At which biaxial strain in the (10-10) plane does the band gap of AlN (wurtzite) reach 4.428 eV, within 0.010 eV? Calculations with PBEsol in Elk 10.4.9 answer this question. Structural relaxation preceded the calculations and was done with LDA. Calculations can only be run at -0.8, 0, +0.8 and +1.6 %.

Starting at +0.8 %, the calculation yields 4.313 eV.

One run leaves the direction open, and the value is too low. The second run, at +1.6 %, gives 4.243 eV.

According to a straight line through the last two runs, about −0.51 % should meet the target. The run at −0.8 %, the closest setting, gives 4.434 eV.

The target of 4.428 eV is met within the tolerance, and no further runs are needed.